### Determination of the share of Pb replaced by Sn at which LaPb3 (Cu3Au type) attains a target density

The aim was to find the share of Pb replaced by Sn for which the density of LaPb3 (Cu3Au type) equals 10.682 g/cm³ to within 0.100 g/cm³. To this end, PET-OMAD-S calculations were run with UPET. Runs are available at 0, 33.3, 66.7 and 100 % only.

Initially, 100 % was used, and 7.726 g/cm³ was obtained. A value below the target was obtained in the first run, which used a setting at one end of the range. The search is therefore continued on the one remaining side, with 66.7 %. The result is 8.779 g/cm³.

The last two results, joined by a straight line, place the target at about 7 %. At 0 %, the nearest setting available, 10.701 g/cm³ was obtained. The tolerance is met, and the search is concluded with three runs in total.